**Looking for a crystal with a chosen band gap among sheets that contain hafnium**

The question here was which of the 8 sheets that contain hafnium reaches a band gap of 0.29 eV to within 0.05 eV. I used PW91 in GPAW and calculated the candidates one after the other. I started from earlier calculations of the mean nearest-neighbour distance, which I collected for all candidates in this table:

| candidate | mean nearest-neighbour distance (Å) |
|---|---|
| HfBiCl | 2.7944 |
| HfTeSe | 2.7702 |
| ZrHf2Se3S3 | 2.5971 |
| ZrHf2Se6 | 2.6877 |
| ZrHf2S6 | 2.5574 |
| HfS2 | 2.5562 |
| HfTe2 | 2.8956 |
| HfSnSe3S | 2.6276 |

For sheets that contain hafnium, earlier results suggest that the band gap is mostly smaller when the mean nearest-neighbour distance is larger. I used this rule to pick candidates. I began the search with HfBiCl and obtained 0.00 eV. The value was too low. I therefore picked HfTeSe, with a smaller mean nearest-neighbour distance of 2.7702 Å, and got 0.30 eV. So this is the crystal I was searching for, and I stopped at this point.